**Finding the share of Si replaced by Ge that gives Si (Ia-3) a target density**

For Si (Ia-3), I searched for the share of Si replaced by Ge that brings the density to 2.978 g/cm³ ± 0.200 g/cm³. All runs used r2SCAN in VASP. My runs are restricted to a fixed set of settings, namely 0, 12.5, 50, 87.5 and 100 %.

The first run, at 0 %, gave 2.545 g/cm³. Because the first result was too low at the extreme setting, only one side of the range is left to search. I took 12.5 % next and obtained 3.002 g/cm³. With 3.002 g/cm³ at 12.5 %, the target of 2.978 g/cm³ is met after two runs. The exact target of 2.978 g/cm³ corresponds to roughly 11.8 %, interpolated between the runs.